This section finds the share of O replaced by N at which the lattice parameter a of AlGaO3 (C2/m) comes to 12.2904 Å, within 0.0100 Å, using calculations with PET-OMat-S in UPET. Calculations are available only at 0, 5.56, 8.33 and 16.67 %.

The first run, at 16.67 %, gives 12.4962 Å. At the first setting, which lies at the edge of the range, the value was too high. The search continues on the only side left, with 5.56 %, and the result is 12.2658 Å. With the target between the results at 5.56 % and 16.67 %, 8.33 % is chosen next, between the two. It yields 12.2973 Å. This meets the target: at 8.33 % the value is 12.2973 Å, close enough to 12.2904 Å. The search took three runs. To hit exactly 12.2904 Å, interpolation between the runs suggests a setting of about 7.72 %.

Each of the runs described so far appears in the table below, in the order in which it was carried out.

```
share replaced (%)    a (Å)
16.67               12.4962
5.56                12.2658
8.33                12.2973
```